For CoSn (P6/mmm), we search for the share of Co replaced by Mn that gives a maximum atomic spin moment of 2.354 μB within 0.010 μB, using PBEsol in the unnamed code. The data set contains runs at 33.3, 50, 83.3 and 100 % only.

At 83.3 %, the first calculation yields 2.291 μB.
That is too low, and one run does not show which way to go, so a second run follows at 33.3 %. It gives 2.541 μB.
Since the results at 33.3 % and 83.3 % bracket the target, we run at 50 %, which lies in between, and obtain 2.358 μB.
The result is close enough to the target, and no further run is needed.